At which biaxial strain in its plane does the ionisation energy of Zr2Se3S (single layer) reach 5.93 eV, within 0.02 eV? Answered by LDA calculations in CP2K 2026.2. Choice of setting is restricted to -1.5, 0, +1.5 and +3 %.

First run at -1.5 %: 5.61 eV.

Too low at the first run, which used the outermost setting. The next run therefore uses 0 % and gives 5.78 eV.

A straight line through the last two runs reaches the target near +1.3 %. The nearest available setting is +1.5 %, which gives 5.93 eV.

That meets the target of 5.93 eV within tolerance after three runs. Search complete.